Goal: among 12 crystals of three elements, one with a Young's modulus of 368.9 GPa, within 4.0 GPa. The Young's modulus is calculated per candidate with PBE+D4 in CP2K 2026.2. Previous calculations provide the mean nearest-neighbour distance of each candidate. The table lists them.

| candidate | mean nearest-neighbour distance (Å) |
|---|---|
| Al2SeS (P-6m2) | 2.383 |
| Al3BAs4 (P-43m) | 2.264 |
| Al3BN4 (P-43m) | 1.738 |
| Al4BiSb3 (P-4m2) | 2.685 |
| Al2InAs3 (P3m1) | 2.481 |
| Al2SbAs (R3m) | 2.517 |
| Zn2SeS (P-4m2) | 2.374 |
| CaMgCl4 (C2/m) | 2.578 |
| In3SbP2 (P3m1) | 2.602 |
| Ga2TeSe (P-6m2) | 2.512 |
| CsRb3H4 (Pm-3m) | 3.037 |
| ZnCdSe2 (R3m) | 2.512 |

Within crystals of three elements, earlier results show that the Young's modulus is mostly lower when the mean nearest-neighbour distance is larger. Candidates are chosen with this in mind. The search begins with Zn2SeS, which gives 78.8 GPa. The value is too low. Al3BN4, with a smaller mean nearest-neighbour distance of 1.738 Å, comes next and gives 370.8 GPa. The search ends with this crystal, which meets the target after two runs.